At what biaxial strain in the (100) plane does the Fermi velocity of TiSi (Cmmm) come to 4.532 ×10⁵ m/s, within 0.020 ×10⁵ m/s? This is settled by calculations with VASP using PBEsol. Only the settings -2.4, -1.2, 0, +1.2 and +2.4 % are accessible to the calculations, which restricts the comparison to these points.

The first run, at 0 %, gives 4.451 ×10⁵ m/s.

The result falls short of the target, but one run alone does not reveal which way to move, so a further calculation at +2.4 % follows and gives 4.276 ×10⁵ m/s.

A linear estimate based on the two latest runs gives roughly -1.1 %, and the calculation at the closest available setting, -1.2 %, returns 4.522 ×10⁵ m/s.

The result is therefore close enough to the target, and the search concluded after three runs.